Setting the volume per atom of SrGa2 (P6/mmm) by strain along [1-100] under uniaxial stress

At which strain along [1-100] under uniaxial stress does the volume per atom of SrGa2 (P6/mmm) reach 25.31 Å³, within 0.04 Å³? r2SCAN calculations in GPAW are used to find out. Runs are available only at -4.5, -3, -1.5 and 0 %.

At -1.5 %, the starting point, the result is 25.57 Å³.

The current value is too high, and stretching a crystal usually gives it more volume. This points to -3 % as the next setting. It gives 25.30 Å³.

This is within the tolerance, and the search ends.

The exact target of 25.31 Å³ would lie near -2.94 %, judging by interpolation between runs.